For AlBN2 (P3m1), the task is to find the thickness of a film with (11-20) faces at which the band gap equals 2.171 eV to within 0.040 eV. The runs below are MS2 calculations done in VASP. The crystal structures were relaxed beforehand with PBEsol, a different method from the one used for these calculations. Calculations are available at 4.3, 5.7, 7.1 and 8.6 Å and at no other settings.

As a starting point, we take 8.6 Å. The result is 2.921 eV.
The first run was made at an extreme setting, and the result was above the target. This leaves settings on one side only. We therefore try 5.7 Å next and obtain 2.526 eV.
That step was in the right direction, but short of the target. A run further on, at 4.3 Å, gives 2.154 eV.
Since this is close enough to 2.171 eV, the search is complete.